## YSb (rock salt) with the share of Sb replaced by P varied to match a required lattice parameter b

The exercise asked at which share of Sb replaced by P the lattice parameter b of YSb (rock salt) reached 3.97 Å, within 0.02 Å. Calculations with PBEsol in VASP were used to answer it. Only 0, 33.3, 66.7 and 100 % were open to calculation, so the answer had to be chosen from among these values.

At 33.3 %, the first calculation gave 4.15 Å.

The value was too high. Since one run could not tell us the direction, we tried 100 % next and obtained 3.96 Å.

The value was within the tolerance of the target, which ended the search.

Interpolating between the runs, exactly 3.97 Å would have been reached at about 96.5 %.